### Target effective hole mass of HfTi3O8 (Immm): scan over strain along [100] under uniaxial stress

Calculations with r2SCAN+D3(BJ)-ATM in the unnamed plane-wave code were run for HfTi3O8 (Immm) to find the strain along [100] under uniaxial stress giving an effective hole mass of 1.99 mₑ, within 0.02 mₑ. The available settings were -0.8, 0, +0.8 and +1.6 %, and no runs were made at other values.

At 0 %, the first calculation gave 2.25 mₑ.
Because the value was too high and one run could not tell the direction, the next run was placed at +1.6 %. It gave 2.00 mₑ.
The value fell within the tolerance around the target of 1.99 mₑ, which ended the search.